Finding the biaxial strain in the (0001) plane that gives Ga2In2TeSe3 (P3m1) a chosen mean nearest-neighbour distance

Calculations with PBE+D3(BJ) in GPAW are used to find out at which biaxial strain in the (0001) plane the mean nearest-neighbour distance of Ga2In2TeSe3 (P3m1) equals 2.565 Å, within 0.002 Å. Only the following settings are available for runs: -4.5, -3, -1.5 and 0 %.

We begin at -3 % and obtain 2.578 Å.

At this stage the value is too high. Physics helps with the next step: stretching a crystal usually moves its atoms apart. We therefore choose -4.5 %, which gives 2.566 Å. We have reached the target of 2.565 Å within the tolerance, which ends the search.